We sought the pressure at which RuMo (WC type) had a lattice parameter a of 2.745 Å, within 0.001 Å, and answered the question with r2SCAN in the unnamed plane-wave code. Only the settings 0, 2.5, 5 and 7.5 GPa were open to calculation.

The first run, at 7.5 GPa, gave 2.730 Å. The value obtained so far was too low. Since pressure usually shortens the lattice parameters, the next run used 2.5 GPa, which gave 2.745 Å. With this value inside the tolerance, the search was complete after two runs.